Among 10 films that contain aluminium, we look for one with a surface energy within 0.010 J/m² of 1.228 J/m². Calculations with EAM in LAMMPS are run for one candidate at a time.

The mean nearest-neighbour distance of the candidates, from earlier calculations, is as follows.

| candidate | crystal structure | film | mean nearest-neighbour distance (Å) |
|---|---|---|---|
| TiAl4(11-20) | R-3m | 7.3 Å | 2.72 |
| Al2Ni(100) | C2/m | 19.3 Å | 2.54 |
| Al4Ni(10-11) | R-3m | 9.8 Å | 2.64 |
| Al3Cu(010) | R-3m | 4.2 Å | 2.58 |
| Al3Ag(010) | R-3m | 4.3 Å | 2.76 |
| TiTaAl8(110) | P2/m | 5.1 Å | 2.70 |
| TaAl3(100) | I4/mmm | 5.8 Å | 2.74 |
| Al5Ag(100) | C2/m | 21.0 Å | 2.84 |
| Al3Cu2(101) | I4/mmm | 10.9 Å | 2.55 |
| Al2CuAg(110) | P4mm | 4.0 Å | 2.67 |

The choice is guided by earlier results for films that contain aluminium, in which a larger mean nearest-neighbour distance mostly comes with a lower surface energy.

For the first candidate, Al3Cu2(101), the calculation gives 1.389 J/m².

The value exceeds the target, which points to a crystal with a larger mean nearest-neighbour distance. Al2CuAg(110) has 2.67 Å, and its calculation gives 1.192 J/m².

A linear estimate based on the last two results points to a mean nearest-neighbour distance of about 2.65 Å. We take Al4Ni(10-11), whose mean nearest-neighbour distance of 2.64 Å is closest among those left, and get 1.091 J/m².

This runs against the rule of thumb: Al4Ni(10-11) takes us further from the target. Other factors besides the mean nearest-neighbour distance play a part, so the search goes on. Since the value is too low, we choose Al3Cu(010), whose mean nearest-neighbour distance is smaller, at 2.58 Å. Its result is 1.231 J/m².

With 1.231 J/m², Al3Cu(010) meets the target. In all, four runs were needed.